**Adjustment of biaxial strain in the (110) plane to obtain a prescribed density for ZrHfO4 (P-4m2)**

For ZrHfO4 (P-4m2), the biaxial strain in the (110) plane is varied until the density comes within 0.020 g/cm³ of 8.653 g/cm³, with each setting calculated in VASP 6.6.1 at the PBEsol level. Runs are restricted to the settings -1.6, -0.8, 0, +0.8 and +1.6 %.

The search is started at -0.8 %, where 8.549 g/cm³ is found.
The value obtained so far is too low. Since stretching a crystal usually lowers its density, the next run is made with -1.6 %, which gives 8.660 g/cm³.
With this result inside the tolerance, the search is complete after two runs.
If the results are interpolated, a value of exactly 8.653 g/cm³ corresponds to a setting of about -1.550 %.